Of 12 crystals that contain germanium, I want the one whose effective electron mass is 0.26 mₑ, within 0.01 mₑ. Calculations with PBE in GPAW 26.7.0 are done for one candidate at a time. Structural relaxation was done beforehand with PBEsol. The minimum direct gap of each candidate is known from earlier calculations and is listed below.

| candidate | structure | minimum direct gap (eV) |
|---|---|---|
| Ge2SnO6 | C2 | 2.8 |
| SiGeSn2N4 | Pmc2_1 | 1.3 |
| Ge2TeS | Cm | 0.5 |
| ZnGeN2 | Pna2_1 | 1.9 |
| HfGeO4 | I4_1/a | 4.4 |
| ZrGeO4 | Pmn2_1 | 1.8 |
| Y2SiGeO7 | Cm | 4.6 |
| Si2GeSnO8 | Immm | 2.5 |
| HfGeSn2O8 | Pm | 2.2 |
| Hf2GeSnO8 | Immm | 2.1 |
| GeSnSeS | Pmc2_1 | 0.9 |
| Si2GeO6 | C2 | 5.0 |

The choice is guided by earlier results for crystals that contain germanium. In these, crystals with a larger minimum direct gap mostly also have a larger effective electron mass. HfGeO4 is calculated first and gives 0.75 mₑ. The result is above the target. I turn to a crystal with a smaller minimum direct gap, Ge2TeS (0.5 eV), which gives 0.17 mₑ. The last two results, on a straight line, call for a minimum direct gap near 1.1 eV. SiGeSn2N4 comes closest with 1.3 eV and gives 0.29 mₑ. A linear estimate from the last two results gives a minimum direct gap of about 1.1 eV. The closest remaining candidate is GeSnSeS (0.9 eV). Its result is 0.18 mₑ. Summary after four runs: the search found no crystal. With 0.26 mₑ as the target, the search rule and the results in hand place the wanted minimum direct gap between 0.9 eV and 1.3 eV, and no remaining candidate has a value there. The closest result was 0.29 mₑ, for SiGeSn2N4.